Here the search runs over 11 crystals that contain scandium, seeking a band gap of 0.89 eV within 0.10 eV. We compute one candidate at a time, with vdW-DF-C09 in SIESTA. The following table collects the mean nearest-neighbour distance of the candidates, as found in earlier calculations.

```
candidate  structure  mean nearest-neighbour distance (Å)
LaScB2O6         R-3                                1.566
ScTaPb2O6      Fm-3m                                2.170
ScTaGe2O6      Fm-3m                                2.142
Sc2Ge2O5       P-3m1                                2.194
Sc2Ge2S5       P-3m1                                2.596
Sc2Se3          R-3m                                2.640
ScInAsI        P-6m2                                2.765
CsScSe2         R-3m                                2.921
LuScIn2N4       P2/m                                2.297
MgScAg2      Heusler                                2.883
NaScTi2O6     P4/mmm                                2.050
```

For crystals that contain scandium, previous results suggest that the band gap is mostly smaller where the mean nearest-neighbour distance is larger. The choice is guided by this.

The first candidate is ScTaGe2O6, with a band gap of 1.57 eV. The result lies above the target. We therefore move to LuScIn2N4, with a larger mean nearest-neighbour distance of 2.297 Å, and obtain 1.55 eV. That is too high, so next we take a crystal with a larger mean nearest-neighbour distance: Sc2Ge2S5, whose mean nearest-neighbour distance is 2.596 Å. It gives 0.91 eV. Since the result lies within the tolerance, this is the crystal sought and no further candidates need checking.